The question here is at which biaxial strain in the (0001) plane the mean nearest-neighbour distance of Ga3InTe2Se2 (P3m1) comes within 0.0010 Å of 2.5860 Å. I answered it with PBE+D3(BJ) calculations in VASP. My runs can be set up at -1, 0, +1 and +2 % and nowhere else.

At 0 %, the first run gives 2.5798 Å. The current value is too low. From physics, stretching a crystal usually moves its atoms apart. The next setting is therefore +2 %, and there the value is 2.5934 Å. A straight line through the last two runs reaches the target at about +0.9 %. The nearest setting available is +1 %, which gives 2.5865 Å. That result lies close enough to the target of 2.5860 Å, and the search stops after three runs.